This section finds the biaxial strain in the (11-20) plane that gives CrAgSe2 (R3m) an in-plane stress of 3.01 GPa, within 0.30 GPa. All runs used PET-OMat-S as implemented in UPET. Only -3, -1.5, +1.5 and +3 % are available as settings for the runs.

Starting at -1.5 %, we obtain -1.79 GPa. The current result is too low. Because more stretching needs more tensile stress, the search moved to +3 %, which gave 2.99 GPa. The search ends at +3 %, which gives 2.99 GPa. This took two runs.